# The share of P replaced by As required for a target lattice parameter c of TaNbP2 (Cm)

The lattice parameter c of TaNbP2 (Cm) should reach 10.10 Å, within 0.02 Å. The share of P replaced by As needed for this is found from r2SCAN calculations in VASP 6.6.1. Calculations are available only at the following settings: 0, 16.7, 50, 83.3 and 100 %.

A first run is made at 83.3 %. It gives 10.32 Å. Since the value is too high and its trend unknown, a second run is made at 50 %. It yields 10.21 Å. By a linear estimate, the target lies at about 17 %. The next run uses the nearest available setting, 16.7 %, and gives 10.09 Å. This is within the tolerance, which ends the search after three runs.

The runs appear in the table below in the order in which they were carried out.

| share replaced (%) | c (Å) |
|---|---|
| 83.3 | 10.32 |
| 50 | 10.21 |
| 16.7 | 10.09 |